### Data on Ba2TaInO6 (P4/mmm): band gap versus biaxial strain in the (110) plane

The aim here is to find the biaxial strain in the (110) plane at which the band gap of Ba2TaInO6 (P4/mmm) reaches 0.715 eV within 0.007 eV, using PBE calculations in SIESTA. Before these calculations, all structures were relaxed with PBEsol. Runs are available at -1.5, -1, -0.5 and 0 % and at no other settings, which means the setting in question can only be one of these.

The search begins at 0 %, where the result is 0.759 eV. With the first run placed at an extreme setting and its result too high, the remaining choices all lay on one side of it. The search therefore continued with −1 %, and the result there was 0.673 eV.

A linear estimate from the last two results places the target near −0.51 %. The closest setting available is −0.5 %, where the value is 0.717 eV. That is close enough to 0.715 eV to fall within the tolerance, and no further runs were needed.